# Search over biaxial strain in the (0001) plane for a set density in GaCuO2 (P6_3/mmc)

PET-MAD-S 1.6 calculations in UPET are used to find the biaxial strain in the (0001) plane that gives GaCuO2 (P6_3/mmc) a density of 6.132 g/cm³. A result within 0.020 g/cm³ counts as a match. Calculations can be run at -1.5, 0, +1.5 and +3 % and at no other settings.

The search starts at 0 %. The result there is 6.292 g/cm³. A value that is too high calls for a change of setting. It is known that stretching a crystal usually lowers its density. This points to +1.5 %. With +1.5 %, the value is 6.144 g/cm³. The result meets the target within the tolerance. No further runs are needed.